This study searches for the strain along [100] under uniaxial stress that brings the transverse strain of ZrAl2Sn (Pmm2) to 0.24 %, to within 0.05 %, using PBE calculations in VASP. Only the settings -2, -1, +1 and +2 % were available for the runs.

We start at +2 %, where the calculation yields -0.49 %. At this point the result is too low. It is known that a crystal that is stretched in one direction usually shrinks across it. This points the search toward -1 %, where the value is 0.25 %. That value is close enough to the target of 0.24 %, and no further runs are needed.